Aim: the share of S replaced by Se that brings the volume per atom of ZnS (zinc blende) to 21.83 Å³, within 0.20 Å³. Method: vdW-DF3-opt2 in Quantum ESPRESSO. My calculations are restricted to the settings 0, 25, 50, 75 and 100 %, so I cannot evaluate any value in between.

My first calculation is at 50 %, with a result of 21.13 Å³.

The value is below the target, and one run does not show the direction. A second run at 25 % gives 20.33 Å³.

From a straight line through the last two results, I expect the target near 72 %. At 75 %, the nearest setting I can use, the result is 21.96 Å³.

That meets the target of 21.83 Å³ within the tolerance, and the search ends after three runs.